We looked for the strain along [010] under uniaxial stress that brings the volume per atom of W4SeS7 (Pm) to 17.786 Å³, with a tolerance of 0.010 Å³, using PBE+D3(BJ) in GPAW. The calculations could be done at -1, -0.5, 0, +0.5 and +1 % only.

The run at 0 % comes out at 17.706 Å³. Our current value is too low. From physics we expect that stretching a crystal usually gives it more volume. Following that, we chose +1 %, and it gave 17.821 Å³. Drawing a straight line through the last two results puts the target near +0.70 %, so we ran the closest available setting, +0.5 %, and got 17.764 Å³. The target of 17.786 Å³ lies between the results for +0.5 % and +1 %, which are neighbouring settings, but neither result is within the tolerance. The closest one is +0.5 % with 17.764 Å³. A straight line between the two results would reach the target at about +0.69 %.

All of the runs described so far are summarised in the table below, in the order in which they were made.

| strain (%) | volume per atom (Å³) |
|---|---|
| 0 | 17.706 |
| 1 | 17.821 |
| 0.5 | 17.764 |